### Selection of a crystal by ionisation energy from films that contain sulfur

The question is which of 15 films that contain sulfur has an ionisation energy of 6.49 eV, within 0.10 eV. The ionisation energy is calculated with HSE06 in VASP 6.6.1, one candidate at a time. The underlying structures are those obtained from an earlier relaxation with PBE. Values of the band gap from earlier calculations are available for all candidates and are given in the table.

\begin{tabular}{lrrr}
\hline
candidate & crystal structure & film & band gap (eV) \\
\hline
CdSO4(100) & Pmn2\_1 & 9.9 Å & 4.62 \\
SnPbTeS(11-20) & R3m & 6.6 Å & 0.80 \\
Pb5TeS4(010) & C2/m & 6.5 Å & 0.72 \\
NaS(10-10) & P-62m & 17.7 Å & 1.50 \\
SnPb2Se2S(11-20) & P3m1 & 8.6 Å & 1.54 \\
PbS(110) & rock salt & 4.2 Å & 2.49 \\
ScInS3(010) & Cm & 7.6 Å & 2.53 \\
CdHgS2(11-20) & R3m & 4.2 Å & 2.52 \\
Pb3TeSeS(11-20) & P3m1 & 6.6 Å & 1.18 \\
Si3S2O4(100) & – & 8 Å, S at the surface & 5.84 \\
Cd2SeS(10-10) & – & 8 Å, S at the surface & 2.42 \\
HfPbS3(010) & Pnma & 7.6 Å & 2.72 \\
ScCuS2(11-20) & P3m1 & 7.5 Å & 2.56 \\
TiSnS4(110) & Imma & 7.6 Å & 1.40 \\
CdZnS2(10-10) & P6\_3mc & 10.4 Å & 2.21 \\
\hline
\end{tabular}

Among films that contain sulfur, a larger band gap has in earlier results mostly gone with a higher ionisation energy, which served as a guide in choosing the next candidate.

Starting with HfPbS3(010), the calculation gives an ionisation energy of 6.84 eV. As the value is above the target, Cd2SeS(10-10) is chosen next for its smaller band gap of 2.42 eV, and it gives 6.55 eV. This crystal is therefore the one that was sought, and the search ended there.